Among 10 crystals that contain silicon, a crystal is sought with a minimum direct gap of 4.61 eV, within a tolerance of 0.10 eV. The minimum direct gap of each candidate is calculated in turn with PBEsol0, using PySCF. The geometries were not optimised in this step, having previously been relaxed with PBE.

The mean atomic mass of each candidate, already known, is listed in the following table.

```
candidate    structure  mean atomic mass (u)
SiGe              Pmma                    50
Si2Sn             P3m1                    58
Si2Ge             P3m1                    43
SiGe       zinc blende                    50
SiSnC2          P6_3mc                    43
GeSiO3            Amm2                    30
Si2SnC3           P3m1                    35
SiGe3             P3m1                    61
SiSn       zinc blende                    73
SiPbC2          P6_3mc                    65
```

For crystals that contain silicon, earlier results suggest that a higher mean atomic mass usually accompanies a smaller minimum direct gap, and the candidates are chosen with this in mind. For SiGe (zinc blende), the first candidate, the calculation yields 2.94 eV. The result lies below the target. A candidate with a lower mean atomic mass is therefore selected, namely GeSiO3, at 30 u, and its calculation yields 4.65 eV. Accordingly, this is the crystal that was looked for, and no further candidates need be examined.